This search goes through 14 crystals that contain arsenic one at a time, calculating the band gap with PBEsol in FLEUR, until one reaches 0.37 eV within 0.04 eV. Each candidate's mean atomic mass is already on hand and is given in the table below.

```
candidate,structure,mean atomic mass (u)
Al5InAs6,P3m1,58
OsAsP,P2/m,99
Sn6BiAs3,R-3m,115
Ga3AsPN,P2_1,55
SrCd2As2,P-3m1,92
In4AsP3,Amm2,78
K4AgAuSbAs,Cm,82
Rh4SiAs,R-3m,86
TaWAs4,Cmmm,111
PtAs2,Pa-3,115
NbFeAs,half-Heusler,75
BAs,wurtzite,43
Cr2Cu2AsP,P4mm,56
Ru3As,Pm-3n,95
```

The choice is steered by earlier results for crystals that contain arsenic, in which mean atomic mass and band gap mostly move in opposite directions, a higher mean atomic mass going with a smaller band gap.

The calculation for Al5InAs6, the first candidate, gives 0.91 eV. Above target, hence a candidate with a higher mean atomic mass: Rh4SiAs, with 86 u, giving 0.00 eV. By a linear estimate the target sits at a mean atomic mass of about 75 u, so the next candidate is NbFeAs, with 75 u, the nearest of those left. Result: 0.55 eV. A straight line through the last two results puts the target at a mean atomic mass of about 79 u. Of those left, In4AsP3 (78 u) is nearest, and it gives 0.27 eV. No match found over four runs. The search rule, taken with the results to date, points to a mean atomic mass between 75 u and 78 u for the crystal we are after. None of the candidates not yet tried lies in that interval. The closest was In4AsP3, at 0.27 eV.